# On locating a prescribed minimum direct gap among crystals that contain sulfur

One of 10 crystals that contain sulfur with a minimum direct gap of 0.763 eV, within a tolerance of 0.030 eV, is sought. The candidates are calculated in turn with PBEsol, using GPAW 26.7.0. The structures used here had previously been relaxed with rVV10. The mean atomic mass of each candidate is already known and is listed in the table below.

```
candidate	structure	mean atomic mass (u)
HfSn4S10	P-3m1	64.93
PtGeSe2S2	P2/m	81.63
Sn4Te2SeS	Pm	105.13
AgBP2S6	C2	37.30
W2TeS3	P3m1	98.58
Pb4Te2SeS	Pm	149.38
Ge4TeSe2S	Pm	76.02
Mo2TeS3	P3m1	69.28
PtSnS4	P-3m1	73.67
Ge2SeS	Pmn2_1	64.07
```

In earlier results for crystals that contain sulfur, the minimum direct gap mostly falls as the mean atomic mass rises, a higher mean atomic mass going with a smaller minimum direct gap. This trend guides the selection. As the first candidate, Pb4Te2SeS is taken. Its minimum direct gap comes out as 0.566 eV. To raise the result, a crystal with a lower mean atomic mass is required, and Sn4Te2SeS, with 105.13 u, is selected. It gives 0.772 eV. The result lies within the tolerance of the target, so this is the crystal that was looked for, and the search is concluded after two runs.